Calculations with r2SCAN+D3(BJ) in GPAW 26.7.0 serve to find the biaxial strain in the (001) plane at which the band gap of Ge2SiN4 (I-42d) equals 3.330 eV within 0.010 eV. Structural relaxation had been carried out separately, with PBEsol. Runs could be performed at -1.5, -1, -0.5 and 0 % and at no other settings.

The first run, at 0 %, gives 3.178 eV.

The value from the first run, made at an extreme setting, lies below the target. With the search thus confined to one side, -1 % follows and gives 3.327 eV. This falls within the tolerance, which concludes the search.